Finding the pressure that gives Cs2CaSnBr6 (P4/mmm) a target density

The task is to find the pressure that gives Cs2CaSnBr6 (P4/mmm) a density of 3.902 g/cm³, to within 0.020 g/cm³. The runs use PBE in GPAW. Calculations are available only at the following settings: 0, 0.5, 1 and 2 GPa.

A first calculation at 1 GPa yields 3.932 g/cm³.
So far the result is too high. It is known that pressure raises the density. The search therefore continues with 0 GPa and obtains 3.754 g/cm³.
The target lies between the results at 0 GPa and 1 GPa, so 0.5 GPa comes next. It gives 3.847 g/cm³.
Neither 0.5 GPa nor 1 GPa gives a result within the tolerance, although the target of 3.902 g/cm³ falls between them and no setting lies in between. Of the two, 1 GPa comes closer, with 3.932 g/cm³. A straight line through both results meets the target at roughly 0.82 GPa.